The goal is an elastic constant C13 of 47 GPa, with a tolerance of 3 GPa, among 14 crystals of four elements. We work through them one by one with PET-MAD-S 1.6 calculations in UPET 0.3.1. The table below lists the volume per atom for every candidate, taken from earlier calculations.

```
candidate    structure  volume per atom (Å³)
SrTiZn6Ge3         P-6                  17.4
RbWN2F          P4/mmm                  13.6
Sr4CdHgGe2        R-3m                  30.1
Al2In3As2P3        R3m                  24.6
Ga4SbAs2P         P3m1                  23.6
KSr2AsI2         P-6m2                  38.1
CsRbHfF6          P3m1                  18.3
HgGeTeS         P4/mmm                  24.7
BeSn2PbAs4         I-4                  27.5
NaSbTeSe           R3m                  28.9
Cd3HgTe2S2        P3m1                  30.2
AlInB2Sb4        P-4m2                  24.5
TiAlRhRu          P4mm                  14.0
Hf2NbMoN4        P-6m2                  10.8
```

Among crystals of four elements, a larger volume per atom has mostly gone with a lower elastic constant C13 in earlier results, so we can use the volume per atom as a guide.

We start with NaSbTeSe, and its elastic constant C13 comes out at 20 GPa. The value is below the target, so we move to CsRbHfF6, with its smaller volume per atom of 18.3 Å³. It gives 18 GPa. Against what the rule of thumb suggests, CsRbHfF6 takes us further from the target, which shows the volume per atom isn't the whole story. Since that's too low, we look for a smaller volume per atom. For Hf2NbMoN4 the volume per atom is 10.8 Å³, and the result is 97 GPa. Fitting a straight line through the last two results gives a volume per atom near 15.5 Å³. We pick TiAlRhRu, at 14.0 Å³, the nearest one left, and get 87 GPa. We're over the target, so the next candidate should have a larger volume per atom. SrTiZn6Ge3 has 17.4 Å³, and it comes out at 50 GPa. That is within the tolerance, so this crystal is the one we were looking for, found after five runs.